The aim is to find the pressure for which BaSrZr2O6 (Imm2) has a minimum direct gap of 3.594 eV, to within 0.008 eV. Calculations with LDA, carried out in GPAW 26.7.0, serve this purpose. Structural relaxation preceded these calculations and was performed with r2SCAN. For this purpose, computations are limited to the values 0, 4, 8 and 16 GPa.

The starting point is 0 GPa, which gives 3.476 eV. A result below the target at the outermost setting leaves only one direction open for the search. The calculation proceeds to 8 GPa, which gives 3.589 eV. This agrees with the target within the tolerance, so no further calculation is required.